At which biaxial strain in the (001) plane does the mean nearest-neighbour distance of ReWO6 (P4/mmm) come to 1.892 Å, within 0.002 Å? We settle this by calculations with SevenNet-0 in SevenNet. Calculations are available only at the following settings: -3.6, -2.4, -1.2 and 0 %.

We begin at 0 % and obtain 1.908 Å.

The value so far is too high. Since stretching a crystal usually moves its atoms apart, the next setting to try is -1.2 %, which gives 1.892 Å.

This is close enough to 1.892 Å to end the search, which took two runs in total.